## Search among crystals that contain platinum for a set density

Among 13 crystals that contain platinum, one with a density of 6.753 g/cm³ (tolerance 0.500 g/cm³) is sought. The density is calculated candidate by candidate using LDA in GPAW. Each candidate's mean atomic mass is available beforehand and is given in the table.

```
candidate       structure  mean atomic mass (u)
CoPtRuMoSi8          P2/m                    56
TiPt3          Cu3Au type                   158
PtRh               P4/mmm                   149
Cs2PtC2             P-3m1                    97
SrPtGe3              I4mm                   100
NiPtSi2            Pmc2_1                    77
PtRh2Mo              Pmm2                   124
CrPt5                Cmmm                   171
PtMo3               Pm-3n                   121
LuPtBi       half-Heusler                   193
CoPt            NiAs type                   127
Ni2AuPtSi2           P3m1                    94
NbPtSi               Pnma                   105
```

The choice is guided by earlier results for crystals that contain platinum: in these, the density is mostly higher where the mean atomic mass is higher. First, PtRh is calculated: 17.670 g/cm³. The value is above the target. The next candidate has a lower mean atomic mass: CoPtRuMoSi8, at 56 u, which gives 6.461 g/cm³. That matches the target of 6.753 g/cm³, and the search stops after two runs.